### Matching a desired minimum direct gap across crystals that contain magnesium

Which of 9 crystals that contain magnesium has a minimum direct gap of 2.36 eV, within 0.10 eV? The minimum direct gap is determined for one candidate at a time with VASP using HLE17. Structural relaxation preceded the calculations and was performed with r2SCAN. Each candidate's mean atomic mass, known from the outset, is collected in the table that follows.

```
candidate    structure  mean atomic mass (u)
MgC2            rutile                 16.11
MgCdS2           P-4m2                 50.21
Mg2ZnCd2Te5        R3m                 97.68
MgZnHgS3          P3m1                 64.41
MgAs2O6        P-42_1m                 30.02
MgSb2O6        P-42_1m                 40.42
Mg2C3             Pnnm                 16.93
MgGeO3            Cmcm                 28.99
Mg2Cd2HgTe5        R3m                111.20
```

The choice of candidates was guided by earlier results for crystals that contain magnesium, in which a higher mean atomic mass is mostly accompanied by a smaller minimum direct gap.

Beginning with MgSb2O6, one obtains a minimum direct gap of 0.32 eV.

Since the target is undershot, the next candidate is MgC2, whose mean atomic mass is lower at 16.11 u, and it returns 3.65 eV.

On a linear estimate from the two latest results, the target corresponds to a mean atomic mass of roughly 25.53 u, so MgGeO3 (28.99 u), the closest of those left, is calculated next and yields 3.30 eV.

As the result exceeds the target, the search turns to a crystal with a higher mean atomic mass, namely MgAs2O6 (30.02 u), and obtains 0.39 eV.

In this case the search was unsuccessful. Its guiding rule and the data gathered indicate that the wanted crystal would have a mean atomic mass between 28.99 u and 30.02 u. Because no untested candidate lies within that interval, the search stopped at this point, with MgGeO3's value of 3.30 eV as the nearest result.